The question addressed was at what biaxial strain in the (001) plane the Fermi velocity of AgMo (P4/mmm) would be 5.86 ×10⁵ m/s, with a tolerance of 0.01 ×10⁵ m/s. It was answered by a series of PBEsol calculations in the unnamed plane-wave code. Only the settings -1.2, 0, +1.2 and +2.4 % were accessible to the calculations.

At 0 %, the initial calculation yielded 5.93 ×10⁵ m/s. The value was above the target. To establish the direction of change, a second run was made at -1.2 %, and it gave 5.99 ×10⁵ m/s. A linear estimate from the last two runs placed the target near +1.4 %. The run was made at the closest available setting, +1.2 %, and gave 5.86 ×10⁵ m/s. As this was within the tolerance, the search stopped at that point.

All runs from the preceding account are collected in the table below, in chronological order.

```
strain (%)  mean Fermi velocity (×10⁵ m/s)
0                                     5.93
-1.2                                  5.99
1.2                                   5.86
```